Setting the volume per atom of Ga3InS4 (P3m1) by adjusting the biaxial strain in the (0001) plane

I search for the biaxial strain in the (0001) plane at which the volume per atom of Ga3InS4 (P3m1) comes to 22.975 Å³, accepting a deviation of 0.050 Å³. Each run is an r2SCAN+D3(BJ) calculation in VASP. I can only carry out calculations at -1, 0, +1 and +2 % and at no other setting.

A first run at 0 % yields 22.637 Å³. The result is too low. I know that stretching a crystal usually gives it more volume, so the next setting is +1 %. It gives 22.956 Å³. That is close enough to the target of 22.975 Å³, and I stop.